Using VASP 6.6.1 with PBEsol, I searched for the share of Li replaced by Na at which the formation energy of Li8HfO6 (R-3) comes to -2.3116 eV/atom, within 0.0300 eV/atom. For this check, the available settings are 0, 12.5, 62.5, 75 and 100 %, so the answer has to come from one of those.

First run at 100 %: -1.7688 eV/atom. First run: an extreme setting, and the value is too high. There is nothing further out in that direction, so the search moves the other way. 62.5 % gives -1.9641 eV/atom. That moved toward the target but fell short. The next run, at 12.5 %, gives -2.2053 eV/atom. The value is closer but not there yet, so 0 % is next. It gives -2.3108 eV/atom. That meets the target of -2.3116 eV/atom within the tolerance. The search is finished.